Tuning the elastic constant C11 of GaIn2N3 (P-3m1) by biaxial strain in the (0001) plane

This search looks for the biaxial strain in the (0001) plane that gives GaIn2N3 (P-3m1) an elastic constant C11 of 323.8 GPa, with a tolerance of 6.0 GPa. All runs use PBEsol in Quantum ESPRESSO. Runs are available only at 0, +1, +2 and +3 %.

A first calculation at +1 % yields 293.9 GPa. This is too low, and one run does not show which way to go. A second run at +3 % gives 199.5 GPa. A straight line through the last two runs reaches the target at about +0.4 %. The nearest available setting, 0 %, gives 327.7 GPa. The target of 323.8 GPa is met within the tolerance, and the search is complete.